## Choice of share of S replaced by Se to reach a specified density for MgS (rock salt)

The question addressed here is which share of S replaced by Se gives MgS (rock salt) a density of 4.092 g/cm³, to within 0.070 g/cm³. Runs are carried out with PET-OMat-S in UPET. Calculations can be run only at the following settings: 0, 50, 75 and 100 %.

A first calculation at 75 % returns 3.771 g/cm³. This is below the target, and a single run does not show which way to move, so a second run is made at 0 %. It gives 2.623 g/cm³. On a linear estimate from the two most recent runs, the target lies near 96 %. A run at 100 %, the nearest available setting, gives 4.107 g/cm³. The result is within tolerance, which concludes the search.